The target is an effective hole mass of 2.392 mₑ, within 0.090 mₑ. The candidates are 12 crystals that contain zinc. They are calculated one after the other with PBEsol in VASP 6.6.1. The minimum direct gap of every candidate has been calculated before. These values appear in the table.

```
candidate	structure	minimum direct gap (eV)
CaZn3SeS3	P3m1	1.7
ZnCdHgS3	Imm2	0.6
Sc2ZnGeO6	I4/m	1.8
CsKZnSe2	P-4m2	1.1
Zn3HgSeS3	R3m	1.0
MgZn3O4	Pmc2_1	1.2
Zn5TeSe4	I-4m2	1.0
Mg3ZnSe4	P-6m2	0.7
Zn2SiGeAs4	I-4	0.6
ZnAl2GeO6	I4/m	1.0
ZnPbBi2O6	R3	1.9
Mg3ZnSi2Ge2O12	P1	3.2
```

We rely on a trend seen in crystals that contain zinc. There, the effective hole mass is mostly larger when the minimum direct gap is larger. The trend applies only to crystals that contain zinc. First comes Zn5TeSe4. The calculated effective hole mass is 0.218 mₑ. The value falls short. A larger minimum direct gap should help, so Mg3ZnSi2Ge2O12 (3.2 eV) is next. It gives 2.388 mₑ. The search ends with Mg3ZnSi2Ge2O12, at 2.388 mₑ, after two runs.